Locating a crystal of a given minimum direct gap among sheets that contain aluminium

The target is a minimum direct gap of 2.46 eV, within 0.10 eV, among 10 sheets that contain aluminium. We evaluate the candidates singly with rev-vdW-DF2 in VASP 6.6.1. The following table collects the mean nearest-neighbour distance of the candidates, taken from earlier calculations.

```
candidate,form,mean nearest-neighbour distance (Å)
AlSe,2 layers,2.4718
AlClO,2 layers,2.0159
AlBCO,single layer,1.7114
AlTlBr4,2 layers,2.6270
Al2InTlBr8,2 layers,2.6244
ScAlCl6,2 layers,2.3587
Mg2Al2Se5,2 layers,2.4748
AlB5N6,single layer,1.4884
AlGe2SbSe5,single layer,2.7290
Al2TeSe,single layer,2.5636
```

Earlier work on sheets that contain aluminium shows the minimum direct gap mostly falling as the mean nearest-neighbour distance rises, so candidates with a larger mean nearest-neighbour distance are expected to have a smaller minimum direct gap.

The search starts with AlGe2SbSe5 and yields 0.81 eV. The value falls short, so we move to ScAlCl6, with a smaller mean nearest-neighbour distance of 2.3587 Å. It returns 3.75 eV. A linear estimate from the last two results suggests a mean nearest-neighbour distance of about 2.5212 Å. Among those left, Al2TeSe is closest with 2.5636 Å. Its result is 1.87 eV. From a linear estimate, the target lies at a mean nearest-neighbour distance of about 2.4993 Å. Among the candidates left, Mg2Al2Se5 is closest with 2.4748 Å, giving 1.21 eV. The rule of thumb fails for Mg2Al2Se5, whose result moves away from the target, showing that the mean nearest-neighbour distance does not settle everything. The search proceeds. Since the value lies below the target, we choose a smaller mean nearest-neighbour distance and calculate AlSe (2.4718 Å), which gives 2.44 eV. It is the crystal the search is after, so no further candidate is checked.